Here we search for the thickness of a film with (001) faces that brings the mean nearest-neighbour distance of TiO2 (I4_1/amd) to 1.9449 Å within 0.0001 Å, using PBE in the unnamed code. Only 4.9, 9.7, 14.6 and 19.4 Å can be chosen as settings for a run.

The first run, at 4.9 Å, gives 1.9319 Å. The first run used a setting at one end of the range, and its value came out too low. That leaves only settings on one side, so the next run uses 9.7 Å, which gives 1.9441 Å. That step helped but did not reach the target, so we continue to 19.4 Å and get 1.9448 Å. With this, we are within the tolerance of the target, and no further runs are needed.

The table below lists every run described above, in the order in which it was made.

```
thickness (Å)  mean nearest-neighbour distance (Å)
4.9                                         1.9319
9.7                                         1.9441
19.4                                        1.9448
```